### Selection of a crystal by mean nearest-neighbour distance from crystals of space group P-6m2

The aim is to find which of 11 crystals of space group P-6m2 has a mean nearest-neighbour distance of 2.0351 Å, within 0.0400 Å. The mean nearest-neighbour distance is calculated with optB88-vdW in SIESTA, one candidate at a time. Each candidate's mean atomic mass is already available, as listed below.

| candidate | mean atomic mass (u) |
|---|---|
| TiTeSe | 84.81 |
| TaBi2SbCl2 | 131.93 |
| HfMoS4 | 67.11 |
| MgZnO2 | 30.42 |
| Fe2GeP | 53.82 |
| WMoTe4 | 131.70 |
| Mg14ZnSb | 32.96 |
| WMoS4 | 68.01 |
| WMoO4 | 57.30 |
| WMoSe4 | 99.28 |
| MoSnS4 | 57.15 |

The choice is guided by earlier results for crystals of space group P-6m2: where the mean atomic mass is higher, the mean nearest-neighbour distance is mostly larger as well. The first candidate is Mg14ZnSb, with a mean nearest-neighbour distance of 3.0908 Å. To lower the result, MgZnO2 is chosen for its lower mean atomic mass of 30.42 u. It gives 2.0260 Å. The result meets the target of 2.0351 Å within tolerance, and the search ends with this crystal after two runs.